**Finding the biaxial strain in its plane that gives ZrSeS (single layer) a chosen band gap**

At which biaxial strain in its plane does the band gap of ZrSeS (single layer) come to 0.883 eV, within 0.030 eV? Calculations with optB88-vdW in CP2K 2026.2 answer this. Runs are available only at the following settings: -1.5, 0, +1.5 and +3 %.

A first run at -1.5 % yields 0.534 eV. Since the first value, taken at one end of the available settings, was too low, the remaining candidates all lie on a single side. Next comes +1.5 %, and it gives 0.889 eV. That is within the tolerance, so the search ends here.